### Finding the thickness of a film with (110) faces that gives CdTe (zinc blende) a chosen ionisation energy

Here we look for the thickness of a film with (110) faces at which the ionisation energy of CdTe (zinc blende) equals 5.227 eV, within 0.006 eV, based on PBEsol calculations in GPAW. Runs are available only at the following settings: 4.6, 9.2, 13.8 and 18.4 Å.

A first run at 4.6 Å yields 5.361 eV. A first run at the edge of the range gave too high a value. There is nothing further out to try, so the search moves inward to 13.8 Å, which yields 5.244 eV. That moved in the right direction, though not far enough. The next run, at 18.4 Å, gives 5.229 eV. This is close enough to 5.227 eV, so no further runs are needed.